**Matching a wanted ionisation energy among films with (110) faces**

Here the aim is to find, among 13 films with (110) faces, one with an ionisation energy of 5.60 eV, within 0.10 eV. The calculations use HSE06@PBE in GPAW and cover one candidate at a time. Before these calculations, the structures were relaxed with PBE. Below, the band gap of each candidate is given. All values stem from earlier calculations.

| candidate | crystal structure | film | band gap (eV) |
|---|---|---|---|
| SiC(110) | zinc blende | 14.0 Å, H-capped | 2.62 |
| RbNaICl(110) | P4mm | 12.9 Å | 4.76 |
| PtSnSe4(110) | Imma | 10.9 Å | 0.91 |
| SnPb2S3(110) | I4/mmm | 8.9 Å | 1.16 |
| In2Ge2O7(110) | C2/m | 15.9 Å | 3.13 |
| InP(110) | – | 8 Å, P at the surface | 1.83 |
| SiSe2(110) | I-42d | 6.3 Å | 2.76 |
| GaN(110) | – | 8 Å, Ga at the surface | 2.55 |
| ZnSe(110) | zinc blende | 12.2 Å | 2.55 |
| ZnO(110) | zinc blende | 8.2 Å | 2.81 |
| ZnS(110) | zinc blende | 15.4 Å | 3.34 |
| Cd2TeS(110) | – | 9 Å, S at the surface | 1.56 |
| GeSnO4(110) | I4_1md | 4.7 Å | 3.52 |

The choice is guided by earlier results. For films with (110) faces, those with a larger band gap mostly show a higher ionisation energy.

The search starts with GaN(110). It gives 6.60 eV. This is too high. So the next candidate should have a smaller band gap. It is InP(110), with a band gap of 1.83 eV. It gives 5.63 eV. The value is close enough to 5.60 eV. This crystal is therefore the answer.